**Finding the biaxial strain in the (0001) plane that gives LiNbO2 (P6_3/mmc) the band gap we want**

For LiNbO2 (P6_3/mmc), we look for the biaxial strain in the (0001) plane that brings the band gap to 1.58 eV, within 0.01 eV. Each run uses LDA in ABINIT. We take the crystal structures as relaxed beforehand with PBEsol, and compute everything here on top of them. Here the calculations cover 0, +1, +2 and +3 % and no other settings.

We begin with +2 %, which gives 1.52 eV.

We're below the target, but with a single run we can't tell which direction helps. So we run at +1 % and get 1.58 eV. That is within the tolerance, so we stop here after two runs.